## Candidate single layers for a prescribed electron affinity

The search covers 10 single layers. The target is an electron affinity of 2.623 eV with a tolerance of 0.100 eV, and each candidate is calculated singly with PBE in Quantum ESPRESSO 7.5. For each candidate, earlier calculations provide the band gap. They are summarised below.

```
candidate  band gap (eV)
TlF                3.622
SnSb2Te4           0.618
MnBiSbTe4          0.569
Mo3Se2S4           1.587
CrI2               0.445
MnPtS4             0.700
BiSbI6             2.314
Cu2ReBr6           0.507
In2ICl             2.001
ZrPtSe4            0.222
```

Earlier work on single layers links the band gap to the electron affinity inversely. Where the band gap is larger, the electron affinity mostly falls. This guides the selection.

The first candidate is Cu2ReBr6. Its electron affinity comes out as 5.099 eV. This result is too high. A crystal with a larger band gap is taken next. This is BiSbI6, with a band gap of 2.314 eV, and it gives 4.027 eV. The value exceeds the target, so the search moves to a larger band gap. The next candidate, TlF, has 3.622 eV. It yields 2.055 eV. The search ends without a match. The results so far and the rule that guided the search put the band gap of the wanted crystal between 2.314 eV and 3.622 eV. None of the untried candidates falls in that range. The closest result was that of TlF, at 2.055 eV.